**Tuning the lattice parameter a of Ba3Ti2SnO9 (P4/mmm) by pressure**

Goal: find the pressure at which the lattice parameter a of Ba3Ti2SnO9 (P4/mmm) reaches 4.022 Å, within 0.004 Å. Calculated with MACE-MPA-0 in MACE. The available settings are 0, 4, 8 and 12 GPa. Nothing in between can be run.

First run at 0 GPa: 4.087 Å. 8 GPa is next, because pressure usually shortens the lattice parameters and the value so far is too high. It gives 4.024 Å. Close enough to 4.022 Å. Search done after two runs.